We search 8 crystals of space group P4/nmm that contain fluorine for one whose minimum direct gap equals 4.220 eV within 0.040 eV. Each candidate requires a calculation with HSE06@PBE, carried out in GPAW. Before the present calculations, all structures were relaxed with rev-vdW-DF2.

The following table gives the known mean atomic mass of every candidate.

```
candidate  mean atomic mass (u)
GeSnF4                    44.56
TlF                      111.69
SnPbF4                    66.98
PbIF                     117.70
SrSnF4                    47.05
BaGeF4                    47.66
PbBrF                    102.03
BaSnF4                    55.34
```

Among crystals of space group P4/nmm that contain fluorine, a higher mean atomic mass has mostly been found together with a smaller minimum direct gap in earlier results. The search makes use of this.

The first candidate is BaSnF4, and its minimum direct gap comes out as 4.431 eV. The value is above the target, which points to a higher mean atomic mass. Accordingly, SnPbF4 (mean atomic mass 66.98 u) is calculated and gives 4.245 eV. The result falls within the tolerance, and the search among the crystals stops here after two runs.